The task: find one of 13 crystals of space group P3m1 whose minimum direct gap is 2.06 eV, within 0.07 eV. We calculate candidates one by one with WC in FLEUR MaX-R8.1. The geometries are those relaxed with PBEsol, not with the method used for the values.

We already know the mean atomic mass for each candidate:

\begin{tabular}{lr}
\hline
candidate & mean atomic mass (u) \\
\hline
BaHfS3 & 82.4 \\
CdS & 72.2 \\
MgZnSeS & 50.2 \\
GaInBP3 & 48.0 \\
CaHfS3 & 62.9 \\
CaGaGeH & 45.9 \\
CuAsS2 & 50.6 \\
SiSn & 73.4 \\
ZnCd3Se4 & 89.8 \\
ScGa2N3 & 37.7 \\
Al2SbAs & 62.7 \\
SiSnC2 & 42.7 \\
YScN2 & 40.5 \\
\hline
\end{tabular}

Earlier data on crystals of space group P3m1 show a trend. Those with a higher mean atomic mass mostly have a smaller minimum direct gap. We let this trend guide the search.

CuAsS2 goes first. It gives 0.81 eV. We need a higher value, so we move to a lower mean atomic mass. ScGa2N3 has 37.7 u and gives 2.06 eV. This is within the tolerance of the target, and the search stops after two runs.